Tuning the minimum direct gap of LaScO3 (P3m1) by pressure

Target: a minimum direct gap of 4.289 eV (within 0.010 eV) for LaScO3 (P3m1). The pressure is varied and each setting is calculated with r2SCAN in VASP. The entries for this crystal cover 0, 2, 4 and 8 GPa and no other settings.

The search begins at 8 GPa with a result of 4.389 eV.

A value above the target at the end of the range leaves only one direction open. The run with 2 GPa comes next and gives 4.239 eV.

Drawing a straight line through the last two runs puts the target near 4.0 GPa. The closest available setting is 4 GPa, which gives 4.295 eV.

With 4.295 eV at 4 GPa, the result is within tolerance, and the search ends after three runs.